We search for the biaxial strain in the (100) plane that sets the density of AlCuTe2 (I-42d) to 5.316 g/cm³ within 0.010 g/cm³. Each run uses r2SCAN+D3(BJ)-ATM in the unnamed code. Calculations are available only at -3, -1.5, 0, +1.5 and +3 %.

We start at +3 %. This gives 5.185 g/cm³. The result to date is too low. The next step follows from the fact that stretching a crystal usually lowers its density. Setting 0 % gives 5.311 g/cm³. The search is complete after two runs, as this result lies within the tolerance.